### Share of Si replaced by Sn as a route to a target band gap in Si2GeN4 (I-42d)

Calculations with PBEsol in VASP serve to find the share of Si replaced by Sn that brings the band gap of Si2GeN4 (I-42d) to 2.9 eV, to within 0.2 eV. Calculations are available only at 0, 25, 50, 75 and 100 %, so the answer must be chosen from these settings.

The search begins at 75 % with a value of 0.8 eV. This is too low, and one run does not show which way to go, so a second run follows at 100 %. It gives 0.7 eV. The change took the value further from the target, so the next setting, 25 %, lies on the other side. It yields 2.3 eV. As the previous step helped but did not suffice, the setting is moved on to 0 %. The result is 3.3 eV. With 2.9 eV lying between the results for the adjacent settings 0 % and 25 %, and neither result within the tolerance, no setting qualifies. The result for 0 %, 3.3 eV, is the closest. Linear interpolation suggests about 10 % as the setting that would reach the target.

The table below lists all runs described above, in the order in which they were performed.

| share replaced (%) | band gap (eV) |
|---|---|
| 75 | 0.8 |
| 100 | 0.7 |
| 25 | 2.3 |
| 0 | 3.3 |